We calculate the mean nearest-neighbour distance of CdGeP2 (I-42d) with PBEsol in the unnamed code at several values of the share of P replaced by As until it equals 2.4214 Å within 0.0040 Å. Runs are possible only at 0, 25, 50, 75 and 100 %.

At 0 %: 2.3866 Å. With the extreme setting the value is too low, which leaves settings on one side only. 25 % comes next and gives 2.3982 Å. A linear estimate puts the target at about 75 %, so 75 % is next and gives 2.4316 Å. Drawing a straight line through the last two results gives roughly 60 %. The closest setting, 50 %, yields 2.4211 Å. The result is close enough to 2.4214 Å, so the search is complete after four runs.

Each run described so far appears below, first to last.

\begin{tabular}{lr}
\hline
share replaced (\%) & mean nearest-neighbour distance (Å) \\
\hline
0 & 2.3866 \\
25 & 2.3982 \\
75 & 2.4316 \\
50 & 2.4211 \\
\hline
\end{tabular}